Our aim was to find a candidate among 13 crystals that contain nitrogen with an effective hole mass within 0.050 mₑ of 0.857 mₑ. The calculations were done one crystal at a time in VASP with LDA.

We start from the minimum direct gaps of the candidates, which were calculated before:

| candidate | minimum direct gap (eV) |
|---|---|
| Si2GeN4 (P2_1/m) | 3.94 |
| Y2InN3 (P-3m1) | 0.76 |
| Al5InN6 (R3) | 3.11 |
| BN (R3m) | 4.60 |
| Mg2SiGeN4 (P2_1) | 3.79 |
| Y3Al5N8 (Cmm2) | 1.18 |
| Al2GaInN4 (P-42m) | 2.08 |
| Y2Sc2InN5 (C2/m) | 1.16 |
| YAlGa2N4 (Pm) | 2.23 |
| YAlN2 (P3m1) | 2.56 |
| Ga3AlN4 (Pm) | 2.60 |
| KTlH4N2 (Pm) | 1.40 |
| Li5GaTeN2 (P4/mmm) | 0.49 |

To pick candidates, we used a trend from earlier results for crystals that contain nitrogen. There, a larger minimum direct gap mostly comes with a larger effective hole mass.

The first candidate is Y3Al5N8, and its effective hole mass comes out as 0.450 mₑ.

That falls short of the target. Moving to a larger minimum direct gap, we tried Al2GaInN4 at 2.08 eV, which gives 0.516 mₑ.

This is too low, so next we tried a crystal with a larger minimum direct gap: Al5InN6, whose minimum direct gap is 3.11 eV. It gives 0.863 mₑ.

So this is the crystal we were looking for.